**Finding the biaxial strain in the (001) plane that gives ZrO2 (Pca2_1) the wanted volume per atom**

To find the biaxial strain in the (001) plane that brings the volume per atom of ZrO2 (Pca2_1) to 11.18 Å³, within a tolerance of 0.01 Å³, a sequence of rigid-ion Morse calculations was run with LAMMPS. Only the settings -1.5, -1, -0.5 and 0 % are accessible to the calculations, which restricts the comparison to these points.

Starting at 0 %, one obtains 11.41 Å³. The result so far was too high, and since stretching a crystal usually gives it more volume, the next run used −1 %, which gave 11.26 Å³. The last two results, joined by a straight line, point to a setting of about −1.53 %. The nearest one, −1.5 %, gives 11.18 Å³. As this result falls within the tolerance around the target of 11.18 Å³, the search stopped at this point.